**Finding the strain along [11-20] under uniaxial stress that gives InSe (P-6m2) a chosen minimum direct gap**

We want the strain along [11-20] under uniaxial stress at which InSe (P-6m2) has a minimum direct gap of 1.466 eV, with a tolerance of 0.020 eV. Each run is a G0W0@HSE06 calculation in VASP. The structures used here are not relaxed with the same method. They were relaxed earlier with HSE06+D3. Only the following settings can be used in a run: 0, +1.2, +2.4 and +3.6 %.

Starting at 0 %, the calculation gives 1.570 eV.

The result of the first run, made at the edge of the range of settings, was above the target. This leaves settings on one side only. Of these, +2.4 % is run next, with the result 1.362 eV.

A linear estimate from the last two runs puts the target near +1.2 %. We use the closest available setting, +1.2 %. It gives 1.468 eV.

The result meets the target of 1.466 eV within the tolerance. The search stops here.